We searched for the biaxial strain in the (100) plane that brought the volume per atom of HfPt2TeSe3S2 (Cm) to 23.890 Å³, to within 0.050 Å³, using PET-MAD-S 1.6 calculations in UPET 0.3.1. Only a fixed set of settings was available for the simulations: -2.4, -1.6, -0.8 and 0 %.

The first run, at -2.4 %, gave 23.358 Å³. The value so far was too low. Since stretching a crystal usually gives it more volume, the next run used -1.6 %, which gave 23.619 Å³. Fitting a straight line to the last two runs gave an estimate of about -0.77 %. The closest available setting was -0.8 %, and it yielded 23.891 Å³. With that, the target of 23.890 Å³ was met, and the search stopped.